Which of 10 crystals with the hcp structure has a product of resistivity and mean free path of 3.83 ×10⁻¹⁶ Ω m², within 0.40 ×10⁻¹⁶ Ω m²? To answer this, r2SCAN calculations in the unnamed code were run for one candidate at a time.

The volume per atom of each candidate was known from earlier calculations and is listed below.

```
candidate  volume per atom (Å³)
Sn                       27.026
Hf                       22.337
Rh                       13.772
Ru                       13.489
Os                       14.014
Sc                       24.913
Al                       16.027
Na                       37.727
Ag                       17.298
Ir                       14.263
```

The search drew on earlier results for crystals with the hcp structure, in which a larger volume per atom mostly coincided with a larger product of resistivity and mean free path.

1. For Al, the first candidate, the result was 4.93 ×10⁻¹⁶ Ω m².
2. Too high. A smaller volume per atom was sought, and Rh, at 13.772 Å³, gave 3.69 ×10⁻¹⁶ Ω m².

The match was found here, after two runs.